Density of Mo2SeS3 (P2_1/m) versus biaxial strain in the (001) plane: search for a target value

The aim is to find the biaxial strain in the (001) plane at which the density of Mo2SeS3 (P2_1/m) reaches 5.590 g/cm³, within 0.020 g/cm³. Calculations with rev-vdW-DF2 in VASP are used. Runs can be made at -2.4, -1.2, 0, +1.2 and +2.4 % and at no other settings.

We start at 0 % and obtain 5.475 g/cm³.
The value so far is too low. Since stretching a crystal usually lowers its density, the next setting is −1.2 %, which gives 5.578 g/cm³.
This is within tolerance of the target, 5.590 g/cm³, and the search ends after two runs.